We want the minimum direct gap of GaP (wurtzite) at 2.007 eV, within 0.010 eV, and need the strain along [11-20] under uniaxial stress that gets us there. Method: G0W0@LDA, program: ABINIT 10.8.3. The structures used here were relaxed with PBEsol first. The available settings are limited to 0, +0.8, +1.6 and +2.4 %, and the answer must be sought among these.

We started at +1.6 % and got 1.918 eV. Too low so far. To see which direction helps, a second run at 0 %: 2.095 eV. From a straight line through the two latest results, the target should be near +0.80 %. At +0.8 %, the closest option, the result is 2.006 eV. Close enough to 2.007 eV, so we're done.

All runs so far, in the order we ran them:

| strain (%) | minimum direct gap (eV) |
|---|---|
| 1.6 | 1.918 |
| 0 | 2.095 |
| 0.8 | 2.006 |